We wish to know the biaxial strain in the (001) plane at which the volume per atom of LiInO (P4/mmm) comes to 13.34 Å³, give or take 0.02 Å³. Calculations with PBEsol, carried out in VASP, will settle the question. Only the settings 0, +0.5, +1 and +1.5 % can be computed. Intermediate values are not available.

At 0 % the calculation gives 13.21 Å³. Our value is too low at this stage. Since stretching a crystal usually gives it more volume, the next setting to try is +1 %, and it gives 13.45 Å³. Drawing a straight line through the two most recent results, we expect the target near +0.54 %. We therefore run at +0.5 %, the closest setting to hand, and obtain 13.33 Å³. This is within the tolerance, so the search stops here.